# How I found the biaxial strain in the (0001) plane for a chosen minimum direct gap in LaY4N5 (R-3m)

I wanted to find the biaxial strain in the (0001) plane at which LaY4N5 (R-3m) has a minimum direct gap of 0.455 eV, give or take 0.004 eV, and used PBE in VASP to get there. For this I'm restricted to runs at -1, 0, +1 and +2 %.

First I tried +2 %. That gives 0.482 eV. With the first run placed at one end of the range of settings and its result too high, all remaining candidates lie on a single side. Among them, 0 % comes next, and it gives 0.448 eV. The target lies between the results at 0 % and +2 %, so I tried +1 %, which is in between. It gives 0.468 eV. Neither 0 % nor +1 % is within the tolerance, although 0.455 eV lies between their results and there is no setting in between. 0 % is the closest, giving 0.448 eV. Linear interpolation gives about +0.3 % for the target.